For Ga2O3 (C2/m), the strain along [010] under uniaxial stress was sought at which the minimum direct gap equals 3.57 eV to within 0.01 eV, using GPAW with HSE06@PBE. All structures were relaxed beforehand with PBE, and these geometries were kept for the present calculations. Of all conceivable settings, runs are possible only at 0, +1, +2 and +3 %.

Starting at 0 % gave 3.67 eV.

A value that was too high was obtained with the first run, which used an extreme setting. Settings on one side only are left to be tried. +2 % was run next and yielded 3.57 eV.

The target of 3.57 eV is thereby met within the tolerance, and the search was stopped.